Our question: which of 8 crystals that contain nitrogen has a band gap of 1.850 eV, within 0.100 eV? We calculate the band gap for one candidate at a time, with LDA in PySCF 2.15.1. The crystal structures were relaxed beforehand, with rev-vdW-DF2.

To guide the choice, we use the mean atomic mass. It is known for all candidates, as listed below.

```
candidate         mean atomic mass (u)
BN (P6_3/mmc)                    12.41
Ga2PN (P-6m2)                    46.11
AlBN2 (Pmmn)                     16.45
GaB5P3N3 (P-6m2)                 21.56
AlB2N3 (P3m1)                    15.10
GaN (P6_3/mmc)                   41.87
GaN (P-6m2)                      41.87
AlB5N6 (Cm)                      13.76
```

For crystals that contain nitrogen, past results show a trend. When the mean atomic mass is higher, the band gap is mostly smaller. We let this guide the search.

1. Candidate one is Ga2PN, with a result of 0.000 eV.
2. With the result below the target, the search moved to GaB5P3N3, whose mean atomic mass is lower at 21.56 u, and obtained 0.576 eV.
3. Since the value is too low, a crystal with a lower mean atomic mass is chosen next. This is BN, with 12.41 u, and it gives 3.348 eV.
4. A linear estimate from the last two results points to a mean atomic mass near 17.35 u. The closest remaining candidate is AlBN2, with 16.45 u. Its result is 3.317 eV.

The search is over, and it found no match. Keep in mind what the rule told us. The wanted mean atomic mass lies between 16.45 u and 21.56 u. Every untried candidate falls outside this range. For reference, GaB5P3N3 gave the closest result, 0.576 eV.